### Volume per atom as a control on the pressure of Nb (diamond)

Using RPBE in the unnamed code, we look for the volume per atom that brings the pressure of Nb (diamond) to -4.3 GPa, within 0.6 GPa. We treat the settings as a discrete list: 23.394, 24.457, 25.52, 26.584, 28.71 and 29.774 Å³. A run at any value outside this list is not possible.

We start with 25.52 Å³ and obtain 2.7 GPa. The last value is too high, and a smaller volume means a higher pressure. So we step to 28.71 Å³, where the calculation returns -4.0 GPa. This is within the tolerance, so the search stops here.